Calculations with LDA in SIESTA are used to find at which pressure the density of Y2BrNF2 (P-6m2) equals 5.164 g/cm³, within 0.010 g/cm³. Calculations are available only at 0, 1.5, 3 and 4.5 GPa.

Starting at 3 GPa, the result is 5.238 g/cm³. So far the value is too high. It is known that pressure raises the density, and this points to 0 GPa as the next setting. The calculation there gives 5.084 g/cm³. By a linear estimate from the last two runs, the target lies at about 1.6 GPa. The closest setting that can be used is 1.5 GPa, and it gives 5.161 g/cm³. The target is reached within the tolerance, and the search finishes here.